The aim here is to find the pressure at which Na2Se (antifluorite) has a band gap of 4.01 eV, give or take 0.02 eV, using calculations with G0W0@PBEsol in VASP 6.6.1. The structures used here come from an earlier relaxation with PBEsol, a different method from the one used for the values. Only certain settings are open to the calculations here, namely 0, 1, 2 and 3 GPa.

We begin at 1 GPa, which yields 3.78 eV. That is too low, and a single run does not show which way to go, so a second is made at 2 GPa. It gives 3.89 eV. On a straight line through the last two points, the target falls at about 3.1 GPa. The closest setting we can use is 3 GPa, and it yields 4.00 eV. Close enough to the target of 4.01 eV, that result ends the search.

The table below lists every calculation described above, in the order in which it was carried out.

| pressure (GPa) | band gap (eV) |
|---|---|
| 1 | 3.78 |
| 2 | 3.89 |
| 3 | 4.00 |